Among 13 crystals of space group P31m, which one has a transverse speed of sound of 3.5 km/s, to within 0.1 km/s? Each candidate is calculated in turn with SevenNet-l3i5, using SevenNet. We already know the mean atomic mass of all the candidates. The values are listed below.

| candidate | mean atomic mass (u) |
|---|---|
| Tl3As5O9 | 66.57 |
| AlGa3In2N6 | 45.82 |
| Si6SnC5 | 28.94 |
| B6Sb3As2P | 50.91 |
| MgZn5O6 | 37.27 |
| ZrTa2Si9C12 | 35.42 |
| Rb3As5O9 | 45.59 |
| MgZn2Cd3Te6 | 104.82 |
| Ta2NbSi9C12 | 35.49 |
| Zn3Si2GeP6 | 42.57 |
| Ga5InAs6 | 76.08 |
| TaNb2Si9C12 | 31.82 |
| Sc5AlN6 | 27.98 |

In earlier results for crystals of space group P31m, crystals with a higher mean atomic mass have usually had a lower transverse speed of sound. The search makes use of this trend. The search begins with TaNb2Si9C12, for which the result is 4.4 km/s. To bring the value down, we pick a crystal with a higher mean atomic mass: AlGa3In2N6, at 45.82 u. This gives 3.6 km/s. The search ends with AlGa3In2N6, whose value of 3.6 km/s is within the tolerance.